### Data for crystals that contain gallium: locating a given formation energy

Among 12 crystals that contain gallium, one with a formation energy of −0.175 eV/atom is wanted, to within 0.040 eV/atom. The formation energy is obtained for each candidate in turn with PET-MAD-S 1.6, using UPET. The following table lists the mean nearest-neighbour distance of the candidates, drawn from calculations carried out earlier.

| candidate | structure | mean nearest-neighbour distance (Å) |
|---|---|---|
| Al3GaInN5 | R3m | 1.9201 |
| AlGa4AsP4 | R3m | 2.3701 |
| LiGaAg2 | Heusler | 2.7294 |
| AlGa3Sb2N2 | Cmm2 | 2.1332 |
| Ga6Sb3AsP2 | P3m1 | 2.4787 |
| Ga2In2SbP3 | Pm | 2.4623 |
| Ga7AsP6 | Cm | 2.3641 |
| GaIn5Sb3As3 | Pm | 2.6514 |
| Ga2SbP | Ima2 | 2.4458 |
| Ga2In2P3F3 | R3 | 2.2297 |
| GaAs | rock salt | 2.6621 |
| Ga5As4P | I-4m2 | 2.4316 |

In earlier results for crystals that contain gallium, a higher formation energy was mostly found where the mean nearest-neighbour distance was larger. This relation, limited to crystals that contain gallium, is used to select candidates.

For Al3GaInN5, the first candidate, the formation energy comes out at −1.064 eV/atom.

That falls short, so the next candidate is Ga6Sb3AsP2, with a larger mean nearest-neighbour distance of 2.4787 Å. The calculation gives −0.304 eV/atom.

A linear estimate from the last two results places the target at a mean nearest-neighbour distance of about 2.5735 Å. The nearest remaining candidate is GaIn5Sb3As3, at 2.6514 Å, which yields −0.278 eV/atom.

The result is below the target, which points to a crystal with a larger mean nearest-neighbour distance. LiGaAg2, whose mean nearest-neighbour distance is 2.7294 Å, gives −0.197 eV/atom.

This is the crystal sought, as its value is close enough to −0.175 eV/atom.